The task: find, among 13 crystals that contain europium, one with a formation energy of -0.732 eV/atom, to within 0.100 eV/atom. Each candidate is calculated separately with PBEsol in the unnamed plane-wave code. We already have the mean atomic mass for all candidates. They are listed here.

```
candidate	mean atomic mass (u)
EuIn2Bi2 (P-3m1)	159.91
Eu3Zn6As4P2 (C2/m)	80.65
EuPb3 (P4/mmm)	193.39
Eu3Sb5O12 (I-43m)	62.83
Eu3In2O5F2 (I4/mmm)	66.96
SrEu (Cmmm)	119.79
KEuHfNbO6 (P4_2/mmc)	55.84
EuBi3 (P4/mmm)	194.72
EuSi3 (Cu3Au type)	59.05
EuZn2AlPt (Imm2)	100.96
Eu2Al5GaPt2 (Amm2)	89.87
KEuHfNbO6 (P4/nmm)	55.84
EuGaO3 (C2/m)	53.94
```

For crystals that contain europium, a higher mean atomic mass mostly means a higher formation energy. We use this to choose the next candidate.

For KEuHfNbO6 (P4/nmm), the first candidate, the formation energy is -2.974 eV/atom. The result is below the target. Next: a crystal with a higher mean atomic mass, namely EuIn2Bi2 (159.91 u). Result: -0.298 eV/atom. Above the target. Next candidate: SrEu, with a lower mean atomic mass of 119.79 u. Result: 0.031 eV/atom. This is further from the target, not closer. So mean atomic mass does not explain everything. The search continues after SrEu. Since the result is too high, we choose a crystal with a lower mean atomic mass. This is Eu3Zn6As4P2, at 80.65 u. Its result is -0.711 eV/atom. That matches the target. The search stops here.